Reaching a target lattice parameter a in InAs (zinc blende) by adjusting the share of In replaced by Al

The question is at which share of In replaced by Al the lattice parameter a of InAs (zinc blende) reaches 5.8361 Å, within 0.0200 Å. Calculations with PBE in VASP 6.6.1 are used to answer it. The accessible settings are limited to 0, 25, 50, 75 and 100 %.

A first run at 0 % gives 6.1904 Å.

The first run used an extreme setting, and its value was too high. Only settings on one side therefore remain. The next run uses 25 %. It gives 6.0685 Å.

A linear estimate based on the two most recent runs gives about 73 %. The nearest setting available is 75 %, and the result there is 5.8392 Å.

This meets the target of 5.8361 Å within the tolerance. Three runs were needed in total.